Out of 10 crystals of three elements, which one has an electronic permittivity of 2.88, to within 0.10? I calculated the candidates one by one with r2SCAN in the unnamed plane-wave code.

The band gap values below come from earlier calculations, one for each candidate.

```
candidate  structure  band gap (eV)
AlGa2N3        I-4m2            2.9
BaPb3O4         I4mm            2.3
NaLiC2          Imm2            3.8
K3TaO8         I-42m            3.9
Na3CuI4        P-43m            2.6
Ca4Cl5F3          Pm            5.5
Li2SiO3       Cmc2_1            6.1
NbAlO4          Pbcn            3.2
Ca3MgC8         Immm            2.2
ZrZnO3           R-3            4.5
```

Among crystals of three elements, the earlier results show a trend: a larger band gap mostly comes with a lower electronic permittivity. This tells us where to look. The first candidate is Na3CuI4, with an electronic permittivity of 3.02. That is too high, so the next candidate should have a larger band gap: NbAlO4, with 3.2 eV. It gives 5.02. Against the trend, NbAlO4 ends up further from the target. That means the band gap does not account for everything. Since the result is too high, I moved to a crystal with a larger band gap, namely Ca4Cl5F3 (5.5 eV), which gives 2.84. This crystal matches the target within tolerance, which ends the search.